# A crystal with a chosen entropy at 298 K from among crystals of space group P4/mmm

We search 10 crystals of space group P4/mmm for one with an entropy at 298 K of 36.5 J/(K·mol of atoms) (to within 0.5 J/(K·mol of atoms)), calculating candidates one by one with PBEsol in VASP.

We start from the volume per atom of the candidates, as found in earlier calculations.

| candidate | volume per atom (Å³) |
|---|---|
| Al2Mo | 18.73 |
| RuOsSi2 | 12.52 |
| Sr2CaSbN | 25.60 |
| CaPbS2 | 24.22 |
| Al2CuRh | 13.05 |
| WMoSi4 | 13.33 |
| ScAlIn2 | 20.25 |
| TaMo3 | 15.85 |
| CaPbSe2 | 27.06 |
| TaRh | 15.38 |

For crystals of space group P4/mmm, earlier results suggest that the entropy at 298 K is mostly higher where the volume per atom is larger, and the search follows this trend.

The first result, for CaPbSe2, is 43.1 J/(K·mol of atoms). To bring the value down, the search moves to a smaller volume per atom and takes ScAlIn2 (20.25 Å³), which gives 35.9 J/(K·mol of atoms). Since the value falls short, we try CaPbS2, whose volume per atom is larger at 24.22 Å³. It gives 36.4 J/(K·mol of atoms). That matches the target of 36.5 J/(K·mol of atoms), so this is the crystal sought.